Finding the thickness of a film with (110) faces that gives AgGaS2 (I-42d) the desired mean nearest-neighbour distance

The aim here is to find the thickness of a film with (110) faces at which the mean nearest-neighbour distance of AgGaS2 (I-42d) reaches 2.3319 Å within 0.0020 Å, using SevenNet-l3i5 calculations in SevenNet. Runs are available at 6, 10, 14 and 18 Å and at no other settings, which means the setting in question can only be one of these.

The search begins at 14 Å, where the result is 2.3432 Å. Since the value is too high and one run cannot indicate the direction, a second calculation is carried out at 18 Å, with a result of 2.3512 Å. The change took the value further from the target, so the next setting, 10 Å, lies on the other side. It gives 2.3313 Å. The result is within the tolerance of the target, which concludes the search.

The table below lists every run described above, in the order in which it was carried out.

| thickness (Å) | mean nearest-neighbour distance (Å) |
|---|---|
| 14 | 2.3432 |
| 18 | 2.3512 |
| 10 | 2.3313 |